Our goal is an electron affinity of 4.86 eV, within 0.04 eV, among 14 films with (010) faces that contain phosphorus. We compute the electron affinity of one candidate after another with LDA in CP2K 2026.2. Before these calculations, we relax the crystal structures with PBEsol. We already know the band gap of each candidate from previous calculations. The values are as follows.

| candidate | crystal structure | film | band gap (eV) |
|---|---|---|---|
| AlB3As2P2(010) | Cm | 8.5 Å | 0.4 |
| Ga2InAsP2(010) | Imm2 | 18.0 Å | 0.5 |
| Ga4SbAsP2(010) | Cm | 4.0 Å | 1.5 |
| Al6As5P(010) | Cm | 18.0 Å | 0.9 |
| Ag3SnP7(010) | P2_1/m | 16.5 Å | 0.2 |
| Ga2In2BiP3(010) | Cm | 4.1 Å | 1.4 |
| GaPN2O(010) | Cm | 17.6 Å | 2.8 |
| Al2B3P5(010) | Cm | 6.8 Å | 0.7 |
| Ga4InAs2P3(010) | Cm | 4.0 Å | 1.6 |
| Al2In2As3P(010) | Cm | 4.1 Å | 1.7 |
| In3Sb2P(010) | Imm2 | 13.4 Å | 0.3 |
| B4PN3(010) | Cm | 4.1 Å | 1.5 |
| Al2GaIn3As3P3(010) | Cm | 12.3 Å | 1.1 |
| Al5InAs3P3(010) | Cm | 17.9 Å | 0.9 |

For films with (010) faces that contain phosphorus, earlier results link a larger band gap to a smaller electron affinity in most cases. We let this steer the search. For Ga4InAs2P3(010), our first candidate, the electron affinity is 3.86 eV. That is too low, so we turn to a crystal with a smaller band gap: Ag3SnP7(010), with 0.2 eV. It gives 5.07 eV. We fit a straight line to the last two results and read off a band gap of about 0.4 eV. Next is AlB3As2P2(010), whose band gap of 0.4 eV is closest. It gives 4.87 eV. AlB3As2P2(010) gives 4.87 eV, which meets the target of 4.86 eV.